At which biaxial strain in the (0001) plane does the volume per atom of MgTi4O8 (R-3m) reach 10.85 Å³, to within 0.01 Å³? We answer this with LDA calculations in CP2K. The set of possible settings is limited to 0, +0.5, +1 and +1.5 %.

The first run, at 0 %, gives 10.78 Å³.

So far the result is too low, and stretching a crystal usually gives it more volume. That points to +0.5 % as the next setting. It gives 10.85 Å³.

This is within the tolerance, so the search ends here.